Runs with PBE in GPAW determine the share of Y replaced by Ti at which Y2O3 (R-3c) has a formation energy of −2.85 eV/atom, within 0.03 eV/atom. Runs are possible at 0, 25, 50, 75 and 100 % only.

Starting at 25 %, the calculation gives −3.31 eV/atom.

Too low so far. Since one run cannot show the direction, the search tries 0 % next, which gives −3.55 eV/atom.

By a linear estimate from the last two runs, the target lies at about 73 %. At the nearest setting, 75 %, the result is −2.96 eV/atom.

A straight line through the two latest results meets the target near 89 %. The closest available setting is 100 %, which gives −2.87 eV/atom.

This lies within the tolerance, so the search stops here.